# Which biaxial strain in the (111) plane brings ZnCu (CsCl type) to the desired in-plane stress

The question was at which biaxial strain in the (111) plane the in-plane stress of ZnCu (CsCl type) comes to 2.8 GPa, within 0.6 GPa. I answered it by calculations with LDA in SIESTA. As it stands, we can compute results at -1.5, -0.75, +0.75 and +1.5 % and at no other settings.

The starting point was -1.5 %, where the result was -6.1 GPa. With the result too low, I relied on the fact that more stretching needs more tensile stress. That points towards -0.75 %, which gave -2.9 GPa.

Drawing a straight line through the last two results, one arrives at about +0.59 %. The closest setting available is +0.75 %, and it gave 2.6 GPa. With this result the target is met within the tolerance, after three runs.